## Density of SrMgHfTiO6 (F-43m) as a function of pressure

The pressure at which the density of SrMgHfTiO6 (F-43m) reaches 5.76 g/cm³, within 0.01 g/cm³, is sought by calculations with SevenNet-0 in SevenNet 0.13.0. No settings other than 0, 2, 4 and 8 GPa can be used for runs.

The first run, at 0 GPa, gives 5.64 g/cm³.

Because pressure raises the density, and the value so far is too low, the search was moved to 4 GPa. A value of 5.76 g/cm³ was found.

This is within the tolerance, and the search ends after two runs.